Using GPAW with WC, we calculate the minimum direct gap of 12 crystals that contain germanium one at a time, until one reaches 1.56 eV within 0.10 eV. The crystal structures used here had been relaxed beforehand with PBEsol. The table below lists the mean atomic mass of each candidate, which is already known.

```
candidate    structure  mean atomic mass (u)
HfTiGe2O8         C2/m                  41.6
SiGeS4             I-4                  38.2
Zn2SiGeN4           Pc                  35.9
GePbO4          Pmn2_1                  57.3
ZnGeN2          Pna2_1                  41.5
Li2WGeO6          P4/m                  36.6
GeTeO4            Cmmm                  44.0
TiGeO4          Pmn2_1                  30.7
Mg2SiGeO6           Cc                  24.5
Ge2Sn2Te3Se         Cm                 105.6
Ge3TeSeS          P3m1                  76.1
Si7Ge9              Pm                  53.1
```

To choose among the candidates, we use a trend seen in earlier results for crystals that contain germanium: those with a higher mean atomic mass mostly show a smaller minimum direct gap.

1. For Ge3TeSeS, the first crystal we calculate, the minimum direct gap is 0.35 eV.
2. That lies below the target, so we look for a lower mean atomic mass. The choice is GeTeO4, whose mean atomic mass is 44.0 u, and the result is 1.58 eV.

This is close enough to the target, so we have found the crystal in question.